### Finding the pressure that sets the lattice parameter a of HgF2 (fluorite)

Here the pressure is varied until the lattice parameter a of HgF2 (fluorite) lies within 0.01 Å of 5.52 Å. Every run uses SevenNet-l3i5+D3(BJ) and the program SevenNet. Runs are available at 0, 2.5, 5 and 10 GPa only, so the answer must be sought among these settings.

The opening run is made at 0 GPa, and it returns 5.61 Å. Our value is too high at this stage. Since pressure usually shortens the lattice parameters, the next setting to try is 2.5 GPa, and it gives 5.56 Å. Drawing a straight line through the two most recent results, we expect the target near 4.5 GPa. We therefore run at 5 GPa, the closest setting to hand, and obtain 5.52 Å. This is within the tolerance, so the search stops here.